A density of 5.279 g/cm³, within 0.400 g/cm³, is wanted from one of 12 crystals of two elements. Calculations with r2SCAN in VASP 6.6.1 test the candidates one after another. The mean atomic mass of every candidate is known in advance. It is listed below.

| candidate | structure | mean atomic mass (u) |
|---|---|---|
| Si2Ge | P-3m1 | 42.9 |
| ZnSe | R3m | 72.2 |
| La2O3 | P6/mmm | 65.2 |
| Ta2Si | I4/mcm | 130.0 |
| NaCl | CsCl type | 29.2 |
| PtTe2 | CdI2 type | 150.1 |
| HfSi | P4/mmm | 103.3 |
| GaP | Imm2 | 50.3 |
| Sb2Se3 | Pnma | 96.1 |
| HBr | I4/mmm | 40.5 |
| TaN | NiAs type | 97.5 |
| CuSb | zinc blende | 92.7 |

Earlier results on crystals of two elements show mean atomic mass and density rising together in most cases. So a higher mean atomic mass points to a higher density.

1. The first candidate is GaP. Its density comes out as 4.122 g/cm³.
2. This lies below the target. We move to a higher mean atomic mass and pick La2O3 (65.2 u). It gives 4.738 g/cm³.
3. A linear estimate from the last two points gives a mean atomic mass of about 78.3 u. Of those left, ZnSe comes nearest, with 72.2 u. It gives 5.265 g/cm³.

This is the crystal we looked for.